Runs with PBE in VASP search for the strain along [001] under uniaxial stress that brings the transverse strain of SrSn2PbO6 (I-42m) to 0.316 %, within 0.060 %. The available settings are -2, -1, +1 and +2 %, and nothing in between can be run.

A first calculation at -2 % returns 0.649 %. Because a crystal that is stretched in one direction usually shrinks across it, a value that is too high calls for a move toward +1 %. There the result is -0.311 %. Drawing a straight line through the last two results puts the target at about -1.0 %. The run at -1 %, the nearest setting, gives 0.323 %. This lies within the tolerance. Done in three runs.